The minimum optical phonon frequency of Ti (hcp) should come to 129.33 cm⁻¹, within 0.40 cm⁻¹. Runs with PBE in VASP search for the biaxial strain in the (0001) plane that gives it. Runs are possible only at -2.4, -1.6, -0.8 and 0 %.

At −2.4 %, the first run gives 123.44 cm⁻¹. The opening run took the outermost setting and fell short of the target. This leaves a single direction open. Moving to −1.6 % gives 126.58 cm⁻¹.

From the last two runs, a straight line points to about −0.90 %. Running at the nearest setting, −0.8 %, gives 129.37 cm⁻¹. The target, 129.33 cm⁻¹, is reached within tolerance, so the search ends here after three runs.